The task is to find the share of Sb replaced by Bi at which Sb2Te3 (R-3m) has a band gap of 0.555 eV. A deviation of 0.020 eV is allowed. Each run is a calculation with HSE06+D3(BJ), done in VASP. Structure relaxation was done earlier, with r2SCAN+D3(BJ). A calculation is possible at 0, 25, 50, 75 and 100 %, but at no other setting.

We start at 50 %. The result is 0.636 eV.

This is too high. One run does not show which way to go. So a second run is made at 0 %. It gives 0.463 eV.

Draw a straight line through the last two results. It meets the target near 27 %. We run at 25 %, the closest setting. The result is 0.551 eV.

This is within the tolerance, so the search ends.